Calculations with RPBE, carried out in GPAW, are used to find the shear strain between [100] and [010] at which Al6Sb3As2P (Cm) has a minimum direct gap of 0.508 eV, to within 0.007 eV. All calculations use structures relaxed beforehand with PBEsol. At settings other than 0, +0.75, +1.5 and +2.25 %, no runs could be done.

The search begins at +0.75 %, where the result is 0.523 eV. This value is too high. Since a single run does not indicate in which direction to proceed, a second run is made at +2.25 %. It gives 0.452 eV. The target lies between the results at +0.75 % and +2.25 %. The next run is therefore at +1.5 %, between the two, and gives 0.488 eV. Between the adjacent settings +0.75 % and +1.5 % the result passes the target of 0.508 eV without either value lying within the tolerance. The nearest result is that of +0.75 %, 0.523 eV. Interpolating linearly, the target would be reached at about +1.07 %.